Using LAMMPS 22 Jul 2025 and rigid-ion Morse, a series of runs was performed on TiSi2O6 (C222) to locate the pressure at which its mean nearest-neighbour distance equals 1.6161 Å within 0.0010 Å. Calculations are available only at 0, 2, 4 and 6 GPa.

A first calculation at 0 GPa gives a value of 1.6228 Å. The result up to this point is too high. Given that pressure usually brings the atoms closer together, the setting 4 GPa is taken next, and it gives 1.6092 Å. The last two runs, joined by a straight line, point to approximately 2.0 GPa. At 2 GPa, the closest available setting, the value is 1.6158 Å. This value meets the target within the tolerance, and the search is therefore complete.